We wish to determine the share of Si replaced by Sn that brings the band gap of Si3Ge3N8 (Pm) to 0.58 eV, to within 0.10 eV. The calculations are made in Quantum ESPRESSO 7.5 with PBE+D2. The geometry of each crystal was fixed in advance by a relaxation with PBE. In the present case, a calculation can be run at 0, 33.3, 66.7 and 100 % only.

The first run, at 66.7 %, gives 1.26 eV. The value is above the target, but one run alone does not show which way to move. A second run at 0 % yields 3.09 eV.

A straight line through the last two results reaches the target at about 91 %. The nearest available setting is 100 %, which gives 0.56 eV. The result meets the target of 0.58 eV within the tolerance, and no further runs are needed.

The following table summarizes the runs discussed so far, arranged in the sequence in which they were performed.

```
share replaced (%)  band gap (eV)
66.7                         1.26
0                            3.09
100                          0.56
```